This record addresses the following question: which of 10 crystals of three elements has a minimum optical phonon frequency of 128.51 cm⁻¹, within 4.00 cm⁻¹? The minimum optical phonon frequency is calculated for one candidate at a time with r2SCAN in the unnamed plane-wave code.

The volume per atom of each candidate is known from earlier calculations and is listed below.

| candidate | volume per atom (Å³) |
|---|---|
| LiInO2 (I4_1/amd) | 10.9 |
| ScIn3N4 (P-43m) | 15.3 |
| In3BN4 (P-43m) | 12.5 |
| CuSbS2 (Pnma) | 21.0 |
| NaLuO2 (R-3m) | 13.1 |
| TaNbC (P-3m1) | 14.0 |
| SrZrO2 (R3m) | 19.2 |
| MgGeN2 (P3m1) | 11.9 |
| GaIn3Te4 (Cmmm) | 29.1 |
| HfSi4Ge5 (I-4m2) | 22.7 |

The choice of candidate is guided by earlier results for crystals of three elements: where the volume per atom is larger, the minimum optical phonon frequency is mostly lower.

The search starts with ScIn3N4, which gives 118.17 cm⁻¹.

Too low, so the search moves to a smaller volume per atom. TaNbC, with 14.0 Å³, gives 76.55 cm⁻¹.

TaNbC moved the result away from the target, showing that the volume per atom is not all that matters. Since the result is below target, LiInO2 is chosen for its smaller volume per atom of 10.9 Å³. It gives 129.28 cm⁻¹.

With this result the target of 128.51 cm⁻¹ is met within the tolerance, and this crystal is therefore the answer.